My aim in this section is to find the biaxial strain in the (10-10) plane at which ZnHgS2 (P3m1) attains a strain normal to the plane of -1.04 %, to within 0.10 %. The calculations were done with Stillinger-Weber, using LAMMPS. The available data are limited to the settings -1, -0.5, +0.5 and +1 %.

The run at +0.5 %, with which I began, gives -0.49 %.
The value so far is too high. Since a crystal that is stretched in a plane usually gets thinner across it, I move to +1 %, which gives -0.99 %.
With this result inside the tolerance, no further runs are needed. The search took two runs.